## Screening of crystals of space group P-31m by band gap

One candidate at a time, LDA calculations in CP2K 2026.2 are used to find which of 11 crystals of space group P-31m reaches a band gap of 1.05 eV, to within 0.04 eV. For reference, the formation energy of each candidate, known from previous calculations, is tabulated here.

```
candidate    formation energy (eV/atom)
NiSb2O6                          -1.190
Si6O                              0.244
NiAs2O6                          -1.251
PbAs2O6                          -1.437
Zr10AlGaSn6                      -0.711
NiP2O6                           -1.988
InGeTe3                          -0.181
HgAs2O6                          -1.211
Sn6O                             -0.071
Zr10SiSb6As                      -0.926
GaGeTe3                          -0.104
```

Previous results show that, for crystals of space group P-31m, the formation energies and band gaps mostly move in opposite directions: a higher formation energy goes with a smaller band gap. The choice was made accordingly. First run, Sn6O: band gap 0.00 eV. This is too low, so a crystal with a lower formation energy is taken next: NiSb2O6, with -1.190 eV/atom. It gives 0.21 eV. Since the result is too low, NiP2O6 follows, its formation energy being lower at -1.988 eV/atom. It gives 1.03 eV. This crystal is the one sought, and the search ends here.